ScInN2 (R-3m): the strain along [0001] under uniaxial stress is sought at which the uniaxial stress equals -5.032 GPa within 1.000 GPa. Runs use PET-MAD-S 1.6 in UPET 0.3.1. Runs are available only at -3, -1.5, +1.5 and +3 %.

First run, at +3 %: 10.565 GPa. The value is too high. Since more stretching needs more tensile stress, the next setting is +1.5 %, which gives 5.378 GPa. By a linear estimate the target lies at about -1.5 %. The next run is at the nearest available setting, -1.5 %: -5.246 GPa. This is within tolerance. The search ends.